## Selecting from crystals with the rutile structure by target mean nearest-neighbour distance

Among 12 crystals with the rutile structure, the task is to find a crystal whose mean nearest-neighbour distance is 2.01 Å to within 0.01 Å. The mean nearest-neighbour distance is calculated with PET-OMAD-S, in UPET 0.3.1, candidate by candidate.

The table gives the known mean atomic mass for every candidate.

<table>
<tr><th>candidate</th><th>mean atomic mass (u)</th></tr>
<tr><td>IrO2</td><td>75</td></tr>
<tr><td>CaF2</td><td>26</td></tr>
<tr><td>NbS2</td><td>52</td></tr>
<tr><td>Ti2N</td><td>37</td></tr>
<tr><td>CdF2</td><td>50</td></tr>
<tr><td>Zr2N</td><td>65</td></tr>
<tr><td>TiO2</td><td>27</td></tr>
<tr><td>MgH2</td><td>9</td></tr>
<tr><td>BeH2</td><td>4</td></tr>
<tr><td>SnO2</td><td>50</td></tr>
<tr><td>NbO2</td><td>42</td></tr>
<tr><td>VO2</td><td>28</td></tr>
</table>

Earlier results for crystals with the rutile structure show that those with a higher mean atomic mass mostly have a larger mean nearest-neighbour distance, which guides the choice. The first candidate is BeH2, with a mean nearest-neighbour distance of 1.57 Å. Below target. Next is SnO2, whose mean atomic mass is higher, at 50 u. It returns 2.07 Å. A linear estimate from the last two results places the target near a mean atomic mass of 44 u. The closest remaining candidate is NbO2, at 42 u, which gives 2.01 Å. The search ends with this crystal, which meets the target after three runs.